Which of 12 crystals of space group P2_1/c has a minimum direct gap of 2.724 eV, within 0.100 eV? The minimum direct gap is calculated for one candidate at a time, with HSE06@PBE in GPAW. The calculations use structures that had previously been relaxed with PBEsol. The candidates and their known mean atomic mass are as follows.

```
candidate  mean atomic mass (u)
KAuCl4                    62.98
ZrHfO4                    55.62
HfSiO4                    45.10
CsBSe3                    76.13
RbAlBr4                   72.01
RbBSe3                    66.64
BaPSe3                    81.04
Na2Be2O3                  16.00
Sr2ZnWO6                  52.05
Cs3AlO3                   67.67
SrGa2As2                  75.38
Sn2Sb2O7                  53.90
```

Earlier results for crystals of space group P2_1/c show that those with a higher mean atomic mass mostly have a smaller minimum direct gap. This guides the choice of the next candidate.

The first candidate is Na2Be2O3, and its minimum direct gap comes out as 6.183 eV. The result exceeds the target. The next candidate therefore has a higher mean atomic mass: KAuCl4 (62.98 u), which gives 2.737 eV. Since this is within the tolerance, this crystal is the one that was looked for.